Which of 11 crystals of space group I4/mmm has a maximum zone-centre phonon frequency without LO shift of 328.20 cm⁻¹, within 20.00 cm⁻¹? Candidates are calculated one by one with PET-OMAD-S in UPET 0.3.1. Candidates with their known mean atomic mass:

| candidate | mean atomic mass (u) |
|---|---|
| Sr2HgH6 | 42.4 |
| Zr2TaC3 | 66.6 |
| Ba3In2O5F2 | 63.3 |
| W2Ge3 | 117.1 |
| CaRh2Ge2 | 78.2 |
| ZnBe3Se2S2 | 39.3 |
| Ca2ZnCl2O2 | 35.5 |
| SrLi2Ta2S7 | 57.3 |
| ScAg2 | 86.9 |
| Ca2As | 51.7 |
| Ta8Au | 182.7 |

For crystals of space group I4/mmm, a higher mean atomic mass has mostly gone with a lower maximum zone-centre phonon frequency without LO shift in earlier results. That trend steers the selection.

The first crystal calculated is ScAg2, with a maximum zone-centre phonon frequency without LO shift of 222.79 cm⁻¹. The result is below target, so CaRh2Ge2, with a lower mean atomic mass of 78.2 u, is next. It gives 263.22 cm⁻¹. Result too low. Next candidate Zr2TaC3, mean atomic mass 66.6 u, lower than before. Result 659.48 cm⁻¹. After three runs, the search stops here. The trend in the results and the search rule place the wanted mean atomic mass between 66.6 u and 78.2 u, and no untried crystal has a value there. The nearest was CaRh2Ge2's, at 263.22 cm⁻¹.